The goal is to find the pressure at which the density for MgZnCd2O4 (Cm) comes to 7.563 g/cm³, within 0.080 g/cm³. I ran PET-OMAD-S calculations in UPET at several settings. Only 0, 5, 10, 15 and 20 GPa are available as settings for the runs, so intermediate values can't be checked directly.

The first run, at 0 GPa, gives 5.647 g/cm³. The current value is too low, and pressure raises the density. That makes 5 GPa the sensible next step. It gave 5.889 g/cm³. That moved the right way but not far enough, so the next run is further on, at 10 GPa. It gives 6.109 g/cm³. That was a step in the right direction but too small. At 20 GPa, further on, the result is 7.753 g/cm³. With the target bracketed by 10 GPa and 20 GPa, the next setting is 15 GPa, between them. That gives 7.552 g/cm³. That sits within the tolerance of the target, so no further runs are needed. Total: five runs. Interpolated between the runs, the setting for exactly 7.563 g/cm³ is about 15.27 GPa.